Among 9 crystals that contain zinc, we seek one with a formation energy of -0.30 eV/atom within 0.02 eV/atom. The formation energy is calculated for one candidate at a time with PBEsol in Quantum ESPRESSO.

The mean nearest-neighbour distance of each candidate, known from earlier calculations, is listed below.

| candidate | structure | mean nearest-neighbour distance (Å) |
|---|---|---|
| ZnHgTeSe | P3m1 | 2.590 |
| ZnCdH2F2 | Cmmm | 1.885 |
| Zn2CdS3 | Imm2 | 2.350 |
| ZnCd3Te4 | P3m1 | 2.746 |
| TiZn2Pd | Heusler | 2.632 |
| Zn2BeSeS2 | I-4m2 | 2.250 |
| CaHfZnIr | F-43m | 2.875 |
| MgZnS2 | R3m | 2.358 |
| Zn2TeS | R3m | 2.397 |

As earlier results for crystals that contain zinc show, candidates whose mean nearest-neighbour distance is larger usually have a formation energy that is higher as well. The search is steered by this trend.

The search starts with Zn2TeS, which gives -0.53 eV/atom. The result being too low, the search proceeds to ZnHgTeSe, whose mean nearest-neighbour distance of 2.590 Å is larger. It returns -0.31 eV/atom. Its result meets the target of -0.30 eV/atom, so this is the crystal that was looked for.